### Finding a target Young's modulus in crystals of four elements

We search 13 crystals of four elements for one with a Young's modulus of 97 GPa, within 4 GPa. Each candidate is calculated separately with PET-MAD-S 1.6 in UPET. Earlier calculations provide the following values of mean nearest-neighbour distance for the candidates.

<table>
<tr><th>candidate</th><th>mean nearest-neighbour distance (Å)</th></tr>
<tr><td>CaCd2SbP (P3m1)</td><td>2.805</td></tr>
<tr><td>GaIn4Sb2As3 (R3m)</td><td>2.649</td></tr>
<tr><td>Mg4CdSe4S (Imm2)</td><td>2.535</td></tr>
<tr><td>ZnCd3Te2S2 (Cmm2)</td><td>2.528</td></tr>
<tr><td>Al5InAs5P (Pm)</td><td>2.446</td></tr>
<tr><td>Hf2Ge3SnN8 (Pm)</td><td>1.901</td></tr>
<tr><td>AlIn4As3N2 (C2)</td><td>2.222</td></tr>
<tr><td>ZnHg3Te2Se2 (Pm)</td><td>2.644</td></tr>
<tr><td>Pd2Sb2TeSe (P2_1)</td><td>2.676</td></tr>
<tr><td>Ta2V3CN4 (I4/mmm)</td><td>2.059</td></tr>
<tr><td>HfTiV2Si4 (Pmmm)</td><td>2.545</td></tr>
<tr><td>Ca2Li2SbAs (Pmm2)</td><td>2.734</td></tr>
<tr><td>Ga2InAsN2 (Cm)</td><td>2.073</td></tr>
</table>

Earlier results for crystals of four elements show that a larger mean nearest-neighbour distance mostly goes with a lower Young's modulus. This guides the choice.

The first candidate is GaIn4Sb2As3. Its Young's modulus comes out as 62 GPa. Below target. ZnCd3Te2S2 has a smaller mean nearest-neighbour distance, 2.528 Å, and gives 47 GPa. For ZnCd3Te2S2, the value moved away from the target. The mean nearest-neighbour distance does not explain everything, so we keep searching. Since the result is too low, the next candidate has a smaller mean nearest-neighbour distance: Al5InAs5P, at 2.446 Å, giving 95 GPa. This is the crystal we wanted. We stop here.